At which share of F replaced by Cl does the mean nearest-neighbour distance of LiF (rock salt) reach 2.462 Å, within 0.030 Å? r2SCAN+D3(BJ)-ATM calculations in the unnamed code answer this. No setting other than 0, 25, 50, 75 and 100 % can be run.

At 50 %, the first result is 2.287 Å.

Too low. With a single point the direction is unknown, so we try 100 %, which gives 2.537 Å.

A straight line through the last two runs reaches the target near 85 %. The nearest available setting is 75 %, which gives 2.443 Å.

The result is close enough to 2.462 Å, and the search ends here.

Below are the runs described above, in order of execution.

| share replaced (%) | mean nearest-neighbour distance (Å) |
|---|---|
| 50 | 2.287 |
| 100 | 2.537 |
| 75 | 2.443 |